### Finding the biaxial strain in its plane that gives BiSbTe3 (single layer) the wanted band gap

The question here is what biaxial strain in its plane brings the band gap of BiSbTe3 (single layer) to 0.777 eV, to within 0.010 eV. Calculations with PBE in CP2K answer it. The crystal structures were relaxed with PBEsol beforehand. For this check, the available settings are -1, -0.5, 0, +0.5 and +1 %, so the answer has to come from one of those.

Run 1 at 0 % comes out at 0.829 eV. The value is above the target, but one run says nothing about the slope. A second run at -0.5 % gives 0.883 eV. A straight line through the last two runs reaches the target at about +0.48 %. The nearest available setting is +0.5 %, which gives 0.776 eV. That is within the tolerance, so the search stops here.